# Finding a suitable effective hole mass among crystals of space group P31m

The aim is to find, among 10 crystals of space group P31m, a crystal whose effective hole mass is 0.11 mₑ to within 0.02 mₑ. Candidates were calculated one after another using LDA in CP2K 2026.2.

The band gap of each candidate is known from earlier calculations and is listed in the table below.

\begin{tabular}{lr}
\hline
candidate & band gap (eV) \\
\hline
AlGa5P6 & 1.4 \\
Si5GeC6 & 2.3 \\
Al3Ga3Sb2As3P & 0.9 \\
Si5GeSn3C9 & 0.9 \\
AlGa5N6 & 2.4 \\
AlGa5As6 & 0.6 \\
Al5GaN6 & 4.1 \\
Mg6TeSe5 & 2.2 \\
MgZn2Cd3Te6 & 1.1 \\
ScAl2Ga3As6 & 0.8 \\
\hline
\end{tabular}

For crystals of space group P31m, earlier results indicate that the effective hole mass is mostly larger where the band gap is larger. The choice of candidates follows this tendency.

The value obtained for ScAl2Ga3As6, the starting candidate, is 0.27 mₑ.

The next candidate is AlGa5As6, selected for its smaller band gap of 0.6 eV, since the previous value was too high. Its result is 0.11 mₑ.

This is the crystal that was looked for, and the search concludes after two runs.